Which of these 10 point defects in crystals that contain tantalum has a defect formation energy of 5.006 eV, give or take 0.200 eV? We work through them one by one with MACE-MPA-0 runs in MACE. Below is the outward shift of the neighbours per candidate, as found in earlier calculations.

\begin{tabular}{lrrr}
\hline
candidate & crystal structure & defect & mean outward shift of neighbours (Å) \\
\hline
LuScTa2O8 & C2 & Ta vacancy (site 1 of 2), cell of 23 atoms & 0.295 \\
ZrTaC2 & P4/mmm & Ta-on-Zr antisite, cell of 32 atoms & -0.046 \\
Sr2CaTa3O9 & P4/mmm & O vacancy (site 1 of 4), cell of 29 atoms & -0.350 \\
TaRu3 & Cu3Au type & Ta vacancy, cell of 31 atoms & -0.079 \\
TiTa3C4 & Pm-3m & Ti vacancy, cell of 31 atoms & 0.059 \\
TaWMoN3 & P3m1 & N vacancy (next to 3 Ta and 3 W), cell of 23 atoms & -0.053 \\
Ta4NbN5 & P-6m2 & Nb-on-Ta antisite (site 2 of 2), cell of 40 atoms & 0.020 \\
Ba3Ti2TaO9 & P4/mmm & O vacancy (site 4 of 4), cell of 29 atoms & 0.190 \\
TaWCN & Pmm2 & N-on-C antisite, cell of 32 atoms & -0.009 \\
HfTaNbC3 & P3m1 & Nb vacancy, cell of 23 atoms & 0.059 \\
\hline
\end{tabular}

Among point defects in crystals that contain tantalum, a larger outward shift of the neighbours mostly goes with a higher defect formation energy in earlier results. We use that to guide the choice.

The N vacancy in TaWMoN3 goes first and gives 2.158 eV.

Too low, so we chose the Ti vacancy in TiTa3C4, with a larger outward shift of the neighbours of 0.059 Å. It gives 5.143 eV.

This one fits 5.006 eV within the tolerance, so the search ends here after two runs.